Among 10 crystals of three elements, you look for a longitudinal speed of sound of 5.41 km/s, with a tolerance of 0.10 km/s. The calculations run one by one in CP2K with PBE. Here is the known mean atomic mass of each candidate.

| candidate | structure | mean atomic mass (u) |
|---|---|---|
| Al2PN | P3m1 | 25 |
| Al2AsP | R3m | 40 |
| SiGeO4 | F-43m | 27 |
| BPO4 | I-4 | 18 |
| SrPbF4 | R-3m | 62 |
| ZrCoP | half-Heusler | 60 |
| WSiC2 | P3m1 | 59 |
| TiNiSi | half-Heusler | 45 |
| VWC2 | P-6m2 | 65 |
| TaGaC2 | R3m | 69 |

Among crystals of three elements, those with a higher mean atomic mass mostly have a lower longitudinal speed of sound in earlier results, and this guides our choice. For VWC2, the first candidate, you obtain 6.64 km/s. Too high, so you choose TaGaC2, whose mean atomic mass is higher at 69 u. The calculation gives 5.43 km/s. That matches the target of 5.41 km/s, and the search ends after two runs.